Finding a wanted density among crystals of space group R-3m that contain silicon

I used PBE in SIESTA to find which of 10 crystals of space group R-3m that contain silicon reaches a density of 3.98 g/cm³. The tolerance was 0.10 g/cm³, and each run covered one candidate. Each candidate's mean atomic mass is already available. I list them below.

<table>
<tr><th>candidate</th><th>mean atomic mass (u)</th></tr>
<tr><td>ZrNiSi4</td><td>44</td></tr>
<tr><td>CoNi3Si8</td><td>38</td></tr>
<tr><td>CoIrSi4</td><td>61</td></tr>
<tr><td>TiSi</td><td>38</td></tr>
<tr><td>Ni3RuSi8</td><td>42</td></tr>
<tr><td>TiNiSi4</td><td>36</td></tr>
<tr><td>PdRuSi4</td><td>53</td></tr>
<tr><td>HfNiSi4</td><td>58</td></tr>
<tr><td>Ni3IrSi8</td><td>49</td></tr>
<tr><td>NiPtSi4</td><td>61</td></tr>
</table>

Earlier results for crystals of space group R-3m that contain silicon show that those with a higher mean atomic mass mostly have a higher density. I used that to choose among the candidates.

1. The first candidate is CoIrSi4. Its density comes out as 7.01 g/cm³.
2. The value is too high. Next came TiNiSi4, with a lower mean atomic mass of 36 u. That gives 4.04 g/cm³.

That matches the target of 3.98 g/cm³. The search ends with this crystal, after two runs.